We look among 12 crystals that contain strontium for a volume per atom of 15.41 Å³, within 0.20 Å³. The volume per atom is computed for a single candidate at a time, using SevenNet-0 in SevenNet.

For each candidate, the table shows its known mean atomic mass.

```
candidate              mean atomic mass (u)
SrRu2As2 (I4/mmm)                      87.9
BaSrZrNbO6 (P4mm)                      50.5
Ba3SrZr2Pb2O12 (I4mm)                  64.4
SrLaBi (Imm2)                         145.2
Sr3Hf2O7 (I4/mmm)                      61.0
BaSr2Nb3O9 (P4/mmm)                    49.0
SrO2 (I4/mmm)                          39.9
BaSrHfTiO6 (I-4)                       54.7
Sr3PbO4 (Pm-3m)                        66.8
Sr2CaMoO6 (Fm-3m)                      40.7
Ba3SrIn4O10 (P1)                       62.2
BaSrHf2O6 (Fm-3m)                      67.8
```

Earlier results give a useful hint, at least for crystals that contain strontium. The mean atomic masses and volumes per atom mostly move together. So a candidate with a higher mean atomic mass likely has a larger volume per atom. The search begins with BaSrHfTiO6. The calculation gives 13.56 Å³. The result is below the target. We turn to a crystal with a higher mean atomic mass: Ba3SrIn4O10, at 62.2 u. Its result is 17.35 Å³. A straight line through the last two results puts the target at a mean atomic mass of about 58.4 u. Of the crystals left, Sr3Hf2O7 comes closest, at 61.0 u. It gives 14.96 Å³. The search has not found the crystal it was after. Its mean atomic mass should be between 61.0 u and 62.2 u, judging by the results so far and by the rule that steered the search. None of the candidates not yet tried lies there. The nearest result was for Sr3Hf2O7, at 14.96 Å³.